Choosing among films with (0001) faces to match a set work function

Using PBE in GPAW, we look through 14 films with (0001) faces one by one for a work function of 4.25 eV, within 0.04 eV.

Earlier calculations give the following mean nearest-neighbour distances for the candidates.

| candidate | crystal structure | film | mean nearest-neighbour distance (Å) |
|---|---|---|---|
| Cs(0001) | – | 8 Å, Cs at the surface | 4.67 |
| Li(0001) | hcp | 10.2 Å | 2.97 |
| In2Ag3(0001) | – | 12 Å, In at the surface | 2.92 |
| ScHf3(0001) | P6_3/mmc | 5.0 Å | 2.92 |
| Li3Al2(0001) | R-3m | 14.1 Å | 2.70 |
| Zr(0001) | hcp | 5.2 Å | 2.96 |
| MoSi2(0001) | P6_222 | 6.6 Å | 2.53 |
| MgTl2(0001) | – | 7 Å, Tl at the surface | 2.96 |
| TaSiGe(0001) | P3_212 | 13.4 Å | 2.61 |
| Mg7Ag2Au3(0001) | – | 13 Å, Ag at the surface | 2.71 |
| Mg2AlAu(0001) | – | 8 Å, Al at the surface | 2.74 |
| Cd2Pb3(0001) | – | 15 Å, Cd at the surface | 3.44 |
| GeSnBr(0001) | – | 7 Å, H-capped, Br at the surface | 2.50 |
| NbGe2(0001) | P6_222 | 6.8 Å | 2.69 |

The choice is guided by earlier results for films with (0001) faces, in which candidates with a larger mean nearest-neighbour distance mostly have a smaller work function.

Starting with Mg2AlAu(0001), the result is 4.16 eV. The value falls short of the target, which points to a smaller mean nearest-neighbour distance. The next candidate is NbGe2(0001), with 2.69 Å, giving 4.23 eV. This is the crystal in question, found after two runs.